Locating a given shear modulus among crystals of space group P31m

A search was made among 9 crystals of space group P31m for a shear modulus of 32.3 GPa, within 2.0 GPa, with each candidate calculated in turn using PBE in the unnamed code.

Previously calculated values of the mean nearest-neighbour distance for the candidates were as follows.

| candidate | mean nearest-neighbour distance (Å) |
|---|---|
| Zn3Hg3Te2Se3S | 2.56 |
| Al6As3P2N | 2.21 |
| Mg2ZnSi3N6 | 1.79 |
| Ga5InAs3P3 | 2.44 |
| Al6As5P | 2.44 |
| Al5InN6 | 1.92 |
| GaIn5P6 | 2.50 |
| Mg2Zn3CdO6 | 2.00 |
| In6Sb2AsP3 | 2.64 |

For crystals of space group P31m, previous results indicated that the mean nearest-neighbour distance and the shear modulus mostly moved in opposite directions, those with a larger mean nearest-neighbour distance having a lower shear modulus. This informed the selection.

The first calculation, for Ga5InAs3P3, yielded 40.9 GPa.

As the value exceeded the target, the next candidate was Zn3Hg3Te2Se3S, whose mean nearest-neighbour distance was larger at 2.56 Å. The result was 17.7 GPa.

A linear estimate based on the last two results gave a mean nearest-neighbour distance of about 2.48 Å. The candidate GaIn5P6, with 2.50 Å, was closest and resulted in 33.2 GPa.

This crystal matched the target of 32.3 GPa, and the search ended after three runs.